# Matching a wanted volume per atom across crystals of space group Pm-3m that contain oxygen

Sought among 10 crystals of space group Pm-3m that contain oxygen: a volume per atom of 25.7 Å³, within 0.6 Å³. Candidates are calculated one at a time with LDA in VASP 6.6.1.

Already known mean atomic mass per candidate:

| candidate | mean atomic mass (u) |
|---|---|
| Mg3SnO | 41.52 |
| TiO | 31.93 |
| CuO4 | 25.51 |
| Sr3SnO | 79.51 |
| Zr3TiO8 | 37.46 |
| Ca3PbO | 68.69 |
| Rb3ClO | 61.57 |
| Li3ClO | 14.45 |
| Na3BrO | 32.97 |
| Mg3SiO | 23.40 |

In earlier results for crystals of space group Pm-3m that contain oxygen, mean atomic masses and volumes per atom mostly rise together: a higher mean atomic mass usually means a larger volume per atom. This guides the choice.

Zr3TiO8 first. Its volume per atom comes out as 10.2 Å³. Below the target, so a higher mean atomic mass is tried next. Sr3SnO, at 79.51 u, gives 25.5 Å³. Match found after two runs: this crystal meets 25.7 Å³ within tolerance.